The goal is to find the biaxial strain in the (100) plane at which the volume per atom for BiI (C2/m) comes to 40.50 Å³, within 0.08 Å³. I ran PBE+D3(BJ) calculations in Quantum ESPRESSO 7.5 at several settings. Only 0, +1.2, +2.4 and +3.6 % are available as settings for the runs, so intermediate values can't be checked directly.

At 0 %, the first calculation comes out at 39.44 Å³. The value so far is too low. Since stretching a crystal usually gives it more volume, the next setting to try is +1.2 %, which gave 39.99 Å³. From the last two runs, a linear estimate gives about +2.3 %. The next run is at +2.4 %, the closest setting available, and it gives 40.52 Å³. This one is inside the tolerance, which ends the search.